The pressure at which NbW2Mo (Pm) attains a prescribed density

At which pressure does NbW2Mo (Pm) reach a density of 14.381 g/cm³, within 0.020 g/cm³? This is answered with r2SCAN calculations in VASP. Only the settings 0, 2, 4 and 6 GPa are available for calculation.

The first run, at 0 GPa, gives 14.171 g/cm³. The last result was too low. The relevant physical fact is that pressure raises the density. Accordingly, 2 GPa was chosen next. This run gave 14.274 g/cm³. A straight line through the last two runs reaches the target at about 4.1 GPa. The nearest available setting is 4 GPa, which gives 14.375 g/cm³. The deviation from 14.381 g/cm³ is within the tolerance. In total, the search took three runs.